Calculations with PBEsol in GPAW 26.7.0 were used to determine the share of Sn replaced by Ge at which Sn4Se3S5 (single layer) attains a lattice parameter a of 3.5900 Å, within 0.0100 Å. Within this study, runs can be made at 0, 25, 50, 75 and 100 % and at no other setting.

We started at 100 %, which gives 3.4683 Å. 75 % was tried next, because the first run, made at the end of the range of settings, gave a value that was too low and left candidates on one side only. It gave 3.5255 Å.

Linear estimation from the last two results places the target near 47 %, so we ran 50 %, which yields 3.5863 Å. This lies within the tolerance, and the search for 3.5900 Å ended after three runs.